Finding the biaxial strain in the (0001) plane that gives MgS (P3m1) a target minimum direct gap

The question is which biaxial strain in the (0001) plane brings the minimum direct gap of MgS (P3m1) to 4.074 eV within 0.020 eV. I calculate this with HSE06@PBE in GPAW 26.7.0. I used structures that had been relaxed beforehand with PBE. Only the settings -1, 0, +1 and +2 % can be calculated here.

The first run, at 0 %, gives 4.355 eV. This is above the target, and one run does not show which way to move. A second run at -1 % gives 4.399 eV.

The direction was wrong. At +2 %, on the other side, I get 4.083 eV. This is within the tolerance, so I stopped after three runs.

Here is the complete set of runs, in the sequence in which I performed them.

| strain (%) | minimum direct gap (eV) |
|---|---|
| 0 | 4.355 |
| -1 | 4.399 |
| 2 | 4.083 |